Search for a target minimum optical phonon frequency among crystals of space group P-4m2

Among 8 crystals of space group P-4m2, one with a minimum optical phonon frequency of 39 cm⁻¹ within 3 cm⁻¹ is sought. Candidates are calculated one after another using SevenNet-l3i5 in SevenNet 0.13.0. The bulk modulus of every candidate is known from earlier calculations and is given in the following table.

```
candidate  bulk modulus (GPa)
TiAlN2                  203.4
TiAlP2                   91.5
TiAlAs2                  68.7
TiAlSb2                  47.9
Mg3Ni8Pd                140.1
GaInP2                   62.5
SiGeSn2                  55.4
In2SbAs                  41.3
```

Earlier results for crystals of space group P-4m2 show that those with a higher bulk modulus mostly have a higher minimum optical phonon frequency. This trend guides the choice of candidates. SiGeSn2 is taken first and gives 75 cm⁻¹. As the result exceeds the target, the next candidate has a lower bulk modulus. This is In2SbAs, at 41.3 GPa, which gives 39 cm⁻¹. With its result inside the tolerance, this crystal is the one sought, and no further candidates are examined.